We want the strain along [100] under uniaxial stress at which LiGaO2 (P4/mmm) has a density of 5.538 g/cm³, within 0.007 g/cm³. To find it, runs are made with PBEsol in VASP. A run may be requested at -3.6, -2.4, -1.2 and 0 %, but not at any other setting.

The search starts at -1.2 %. The result there is 5.444 g/cm³.

The value so far is too low. Since stretching a crystal usually lowers its density, the next setting to try is -2.4 %, which gives 5.489 g/cm³.

A straight line through the last two runs reaches the target at about -3.7 %. The nearest available setting is -3.6 %, which gives 5.534 g/cm³.

This is within the tolerance of the target, and the search is complete.